Screening crystals of space group Cm for a target formation energy

To find which of 12 crystals of space group Cm reaches a formation energy of -2.7094 eV/atom within 0.1000 eV/atom, candidates are calculated in turn with r2SCAN in VASP 6.6.1.

Previous calculations supply the mean nearest-neighbour distance of all candidates, as shown in the table below.

```
candidate    mean nearest-neighbour distance (Å)
Mg5PbTe2Se4                                 2.63
AlGaInP3                                    2.39
NbPdW2Si5                                   2.58
Al2GaAsP2                                   2.38
MgSiO3                                      1.73
MgZnGeO4                                    1.81
Al3In3As5P                                  2.48
Sc3Al2GaN6                                  1.95
W4Si5Ge3                                    2.60
Pb4IBr7                                     3.05
LaYSc3BiO9                                  2.15
AlGaPN                                      2.05
```

Among crystals of space group Cm, a larger mean nearest-neighbour distance has mostly gone together with a higher formation energy in earlier results, and the search uses this as a guide.

1. We begin with W4Si5Ge3, for which the calculation gives -0.1182 eV/atom.
2. As the result exceeds the target, we turn to a crystal with a smaller mean nearest-neighbour distance, namely MgSiO3 (1.73 Å), which yields -2.7518 eV/atom.

This crystal meets the requirement, and the search is complete after two runs.